Runs at different values of the biaxial strain in the (0001) plane were performed with PBE+D3(BJ) in VASP in order to bring the density of PtSe2 (CdI2 type) to 9.73 g/cm³, within 0.01 g/cm³. Runs can be carried out at 0, +0.8, +1.6 and +2.4 % and at no other settings.

The first calculation, at +0.8 %, gives 9.82 g/cm³. The last value was found to be too high. This points to the side of +2.4 %, because stretching a crystal usually lowers its density, and a value of 9.72 g/cm³ was obtained with that setting. With 9.72 g/cm³ at +2.4 %, the target is met. In total, two runs were required.